Here the question is which of 13 crystals that contain copper gives a degree of spin polarisation near the Fermi level of 98.1 %. A deviation of 4.0 % is allowed. The degree of spin polarisation near the Fermi level is calculated candidate by candidate, using PBE in CP2K 2026.2. The mean nearest-neighbour distance of every candidate is known from earlier calculations. Here they are.

| candidate | structure | mean nearest-neighbour distance (Å) |
|---|---|---|
| GaCuO2 | P3m1 | 1.93 |
| Al2CoCu2 | R3m | 2.52 |
| AlCoCu2 | P4mm | 2.46 |
| LaNi4Cu | P-6m2 | 2.55 |
| MnCuSb | half-Heusler | 2.66 |
| Fe2Cu2SbAs | P4mm | 2.60 |
| FeCu2SnS4 | I-42m | 2.33 |
| CrCu2SnS4 | I-42m | 2.33 |
| MnCu2SnS4 | I-42m | 2.36 |
| NiCuAgPt | Pmmm | 2.63 |
| Al2CoCu | P4mm | 2.47 |
| ZnCuO2 | P-4m2 | 1.99 |
| CuClF | half-Heusler | 2.45 |

Earlier results cover crystals that contain copper. In them, the degree of spin polarisation near the Fermi level is mostly lower where the mean nearest-neighbour distance is larger. This helps decide which candidate to try.

The first calculation is for Fe2Cu2SbAs. It gives a degree of spin polarisation near the Fermi level of 7.1 %.

That is too low. So the next crystal should have a smaller mean nearest-neighbour distance. The choice is ZnCuO2, with a mean nearest-neighbour distance of 1.99 Å. It gives 98.1 %.

ZnCuO2 reaches 98.1 %, close enough to 98.1 %. It took two runs to find it.